A screen of crystals that contain rhenium for a chosen density

Among 15 crystals that contain rhenium, we looked for one with a density of 7.4 g/cm³, within 0.4 g/cm³. The density was calculated with LDA in VASP, candidate by candidate. For each candidate, the mean atomic mass was known in advance. The table gives it.

| candidate | structure | mean atomic mass (u) |
|---|---|---|
| Re3B | Cmcm | 142.36 |
| TiFeRhRe | P4mm | 98.21 |
| TiRe | Cmmm | 117.04 |
| ReWSe2S2 | P-6m2 | 98.69 |
| HfReSe2S2 | P-6m2 | 97.79 |
| ReW2O9 | P-3m1 | 58.16 |
| AlRe3 | Fm-3m | 146.40 |
| ReMoTe2S2 | P-6m2 | 100.25 |
| ReWS4 | P-6m2 | 83.05 |
| TiFeCoRe | P4mm | 87.21 |
| ReWSe4 | P-6m2 | 114.32 |
| ReMoSe3S | P3m1 | 91.86 |
| ReTeS | P6_3mc | 115.29 |
| ReMoP2Cl2 | P-6m2 | 69.17 |
| AlFe2Re | Heusler | 81.22 |

Among crystals that contain rhenium, a higher mean atomic mass had mostly gone with a higher density in earlier results. We used this to choose. First came AlRe3. Its density was 17.2 g/cm³. This was too high. We picked AlFe2Re, with a lower mean atomic mass of 81.22 u. The result was 11.5 g/cm³. That was too high. So a crystal with a lower mean atomic mass came next: ReW2O9, with 58.16 u. It gave 7.2 g/cm³. The crystal matched the target. We stopped here.